In this exercise we ask at which pressure the density of states near the Fermi level of Ti2PtMoSi4 (Pm) reaches 0.599 states/eV per atom, within 0.007 states/eV per atom. We answer the question with PBEsol calculations in the unnamed plane-wave code. The set of possible settings is fixed: runs can be made at 0, 4, 8 and 16 GPa, but not at any other value.

We begin with a run at 4 GPa, which gives 0.465 states/eV per atom. The value lies below the target. Since one run does not show the direction, we try 0 GPa next, which gives 0.463 states/eV per atom. The last step went the wrong way, so we try 8 GPa, on the other side, which gives 0.472 states/eV per atom. Since the last step helped but fell short, we take a further step to 16 GPa. The result is 0.603 states/eV per atom. The result is within the accepted tolerance, so we can stop.

For reference, all of these runs are collected in the following table in the order they were made.

| pressure (GPa) | DOS within 0.2 eV of the Fermi level (states/eV per atom) |
|---|---|
| 4 | 0.465 |
| 0 | 0.463 |
| 8 | 0.472 |
| 16 | 0.603 |